### Ti5V3Si8 (Cmmm): finding the strain along [001] under uniaxial stress that gives the wanted mean nearest-neighbour distance

For Ti5V3Si8 (Cmmm), at which strain along [001] under uniaxial stress does the mean nearest-neighbour distance come to 2.5455 Å within 0.0010 Å? This is settled by r2SCAN calculations in VASP. For reference, the available settings are 0, +1, +2 and +3 %, and no others.

The first run, at +3 %, gives 2.5635 Å.

Because stretching a crystal usually moves its atoms apart, and the current value is too high, +2 % is the setting to try next. It gives 2.5540 Å.

On a straight line through the last two results, the target would lie at about +1.1 %. The nearest setting to hand is +1 %. It gives 2.5455 Å.

That is near enough to 2.5455 Å. Search finished after three runs.